Aim: to find the biaxial strain in the (0001) plane at which the density of states near the Fermi level of WSiC2 (P6_3mc) reaches 0.46 states/eV per atom, within 0.01 states/eV per atom. Method: PBEsol calculations in GPAW. Only the settings -3, -2, -1 and 0 % are available for the calculations.

Starting at 0 %, the calculation yields 0.36 states/eV per atom. Since the result at the extreme setting was already too low, the search continues on the one remaining side with −2 %, which gives 0.43 states/eV per atom. Estimate (straight line through the last two runs): about −2.9 %. Next run at −3 %, nearest available. Result: 0.46 states/eV per atom. This meets the target of 0.46 states/eV per atom within the tolerance, and the search stops here.